The aim is the share of Au replaced by Pt that brings the formation energy of LuZrAu4 (C2/m) to −1.08 eV/atom within 0.02 eV/atom. The calculations use SevenNet-l3i5 in SevenNet. Calculations are available only at 0, 25, 50, 75 and 100 %.

The first run, at 50 %, gives −0.97 eV/atom. With the value too high and only one point available, the direction is unclear. A second run at 25 % gives −0.86 eV/atom. The linear estimate from the last two runs places the target near 75 %. We run at 75 %, the closest available setting, and obtain −1.03 eV/atom. From the last two runs, a linear estimate puts the target at about 90 %. The closest available setting is 100 %, which gives −1.08 eV/atom. With this, the search for −1.08 eV/atom is complete after four runs.